### Matching a wanted band gap within crystals that contain indium

Which of 9 crystals that contain indium has a band gap of 1.6 eV, within 0.1 eV? I worked through them one at a time with vdW-DF calculations in SIESTA. Before these calculations, the geometries had already been relaxed with PBE. The table below gives the known mean atomic mass of each candidate.

```
candidate          mean atomic mass (u)
AlInSbN (P3m1)                     69.4
YSc2InN4 (I-4m2)                   43.7
In2AsP (Cm)                        83.9
NbInO4 (P2_1/c)                    45.3
AlInO3 (R-3c)                      38.0
Sc2AlIn3N6 (P2/m)                  45.4
NaInO2 (R-3m)                      42.5
Al3InO6 (Cm)                       29.2
AlInCdO4 (Imma)                    45.5
```

In earlier results for crystals that contain indium, the ones with a higher mean atomic mass mostly had a smaller band gap, which is what I used here.

I started with AlInO3, which gives 2.1 eV. With the value too high, the next candidate is AlInCdO4, with a higher mean atomic mass (45.5 u). It yields 1.6 eV. AlInCdO4 meets the target with 1.6 eV, after two runs.